**Finding the strain along [100] under uniaxial stress at which B2SbAs (Cm) reaches a given minimum direct gap**

Question: which strain along [100] under uniaxial stress gives B2SbAs (Cm) a minimum direct gap of 0.62 eV, to within 0.01 eV? Runs with GPAW at the LDA level settle it. The geometries come from an earlier HSE06 relaxation. The possible settings are 0, +1, +2 and +3 %, and no others.

A first calculation at +3 % yields 0.47 eV. With the first run at an extreme setting and its value too low, the search can only continue to one side. +2 % gives 0.53 eV. Continuing in the same direction to +1 % gives 0.59 eV, since the last step was not enough. The last step went the right way but not far enough, so the next run is at 0 %. It gives 0.62 eV. The target, 0.62 eV, is met within tolerance, and the search ends.